Selecting from crystals of three elements on the basis of longitudinal speed of sound

The aim is to identify, from 15 crystals of three elements, a crystal whose longitudinal speed of sound equals 4.4 km/s with a tolerance of 0.1 km/s. Candidates are calculated one after another with r2SCAN in the unnamed plane-wave code. The mean nearest-neighbour distance of each candidate, known from earlier calculations, is listed below.

```
candidate  structure  mean nearest-neighbour distance (Å)
Hf2Nb4C3        C2/m                               2.2039
TiNbSi          P3m1                               2.5249
Ge2SeS        P4/mmm                               2.7576
MgGeN2          P3m1                               1.8717
Al3GaCo4       Im-3m                               2.4492
LiAlO2      P4_12_12                               1.8010
Al3NiCu         P3m1                               2.4257
YInCu2       Heusler                               2.8563
TaAl2Rh       P4/mmm                               2.7594
Hf3TiO8         Immm                               2.0149
ZrVN          P4/nmm                               2.1133
TiNbMo2      Heusler                               2.7595
NaBiO3           R3c                               2.1288
Mg2CdO3       P2_1/m                               2.1285
ErYCu2       Heusler                               2.9788
```

Previous results for crystals of three elements reveal an inverse correlation: those with a larger mean nearest-neighbour distance mostly exhibit a lower longitudinal speed of sound. This informs the order of evaluation.

For the first candidate, TiNbSi, the calculated longitudinal speed of sound is 5.7 km/s. With the value too high, a larger mean nearest-neighbour distance is sought, and YInCu2 (2.8563 Å) is selected. It returns 4.4 km/s. The result agrees with 4.4 km/s within the tolerance, so this crystal is the one sought.